### Setting the mean nearest-neighbour distance of Ge2SeS (Pmn2_1) through the choice of pressure

We look for the pressure that brings the mean nearest-neighbour distance of Ge2SeS (Pmn2_1) to 2.5321 Å, to within 0.0010 Å, with rVV10 calculations run in the unnamed plane-wave code. The available settings are 0, 1.5, 3 and 4.5 GPa, and no others.

At 0 GPa, the first result is 2.5400 Å. The value so far is too high. Since pressure usually brings the atoms closer together, the next setting is 1.5 GPa, which gives 2.5314 Å. The result is close enough to 2.5321 Å, and the search ends here. Exactly 2.5321 Å would require about 1.38 GPa, by interpolation between the runs.